**Finding the pressure that gives YSc2Al2N5 (R3m) the wanted lattice parameter a**

At what pressure does the lattice parameter a of YSc2Al2N5 (R3m) come to 3.135 Å, within 0.002 Å? This is settled by calculations with the chgnet package using CHGNet 0.3.0. It should be kept in mind that the available settings are limited to 0, 1.5, 3 and 6 GPa.

The opening run is made at 0 GPa and returns 3.146 Å. The result so far was too high, and since pressure usually shortens the lattice parameters, the next run used 1.5 GPa, which gave 3.136 Å. Since this meets the target of 3.135 Å within the tolerance, the search ended here, having required two runs in all.